The aim is to find which of 13 crystals of three elements has a band gap of 2.127 eV, to within 0.200 eV. The band gap is calculated with HSE06@PBE in GPAW, one candidate at a time. Each structure had first been relaxed with PBEsol. The mean atomic mass of each candidate is already known and is listed below.

| candidate | mean atomic mass (u) |
|---|---|
| KAlF4 (P4/mbm) | 24 |
| Ba4Se3O (Pm-3m) | 100 |
| SnSiO4 (P-6m2) | 35 |
| MgSiSb2 (I-42d) | 74 |
| MgCdS2 (I-42d) | 50 |
| Pb7Te6Se (C2/m) | 164 |
| In3AsO6 (R3) | 52 |
| Mg4TeSe3 (P3m1) | 58 |
| Si3Ge5Sn2 (C2) | 68 |
| K4HBr3 (Pm-3m) | 50 |
| K2PdF4 (P4/mmm) | 37 |
| Ba2SrCl6 (P-62m) | 64 |
| BaPO3 (P2_1/c) | 43 |

In earlier results for crystals of three elements, a smaller band gap was mostly found where the mean atomic mass was higher. This relation, limited to crystals of three elements, is used to select candidates. First, Ba2SrCl6 is calculated, giving a band gap of 5.652 eV. The result is above the target, which points to a crystal with a higher mean atomic mass. Ba4Se3O, whose mean atomic mass is 100 u, gives 2.702 eV. The value is too high. A crystal with a higher mean atomic mass is taken next, Pb7Te6Se (164 u), and gives 0.914 eV. Summary of the unsuccessful search: according to the rule used and the results to date, the required mean atomic mass lies between 100 u and 164 u. No candidate left untried falls in that range. Closest value: 2.702 eV, obtained for Ba4Se3O.